Using r2SCAN in VASP, runs at several settings of strain along [111] under uniaxial stress are made until the density of FeSi (P2_13) lies within 0.01 g/cm³ of 6.46 g/cm³. The setting must be one of -1.6, -0.8, 0, +0.8 and +1.6 %, as no other runs are possible.

At 0 %, the first run gives 6.52 g/cm³. Next step: +1.6 %, chosen because the value is too high and stretching a crystal usually lowers its density. This run gives 6.46 g/cm³. The search therefore ends here, after two runs, with a result close enough to 6.46 g/cm³.